Calculations with PBE in GPAW are used to find the strain along [0001] under uniaxial stress that brings the transverse strain of LiMg2 (P6_3/mmc) to 0.125 %, within 0.020 %. Calculations can be done at -2, -1, +1 and +2 % and at no other setting.

At +1 %, the first run gives -0.079 %.

It is known that a crystal that is stretched in one direction usually shrinks across it. With the current value too low, the search continues at -1 %, which yields 0.124 %. With this value the target of 0.125 % is met, and no further run is needed.